For Al2Cu (I4/mcm), we look for the biaxial strain in the (110) plane that gives a Drude plasma energy of 8.973 eV, accepting a deviation of 0.007 eV. The runs are done with VASP at the PBEsol level. Each run must use one of the settings 0, +1, +2 and +3 %. Other settings are not available.

The starting point is +1 %, with a result of 8.943 eV. Too low. To learn the direction, we make a second run at 0 %, which yields 8.732 eV.

The direction was wrong. We therefore go to +2 %, on the opposite side, and obtain 8.960 eV. Right direction, not far enough. A run at +3 % gives 8.994 eV. Between +2 % and +3 % there is no further setting to try. Their results bracket the target of 8.973 eV, but neither lies within the tolerance, so the search stops here. We report +2 % as the closest, with 8.960 eV, and note that a linear interpolation places the target at about +2.4 %.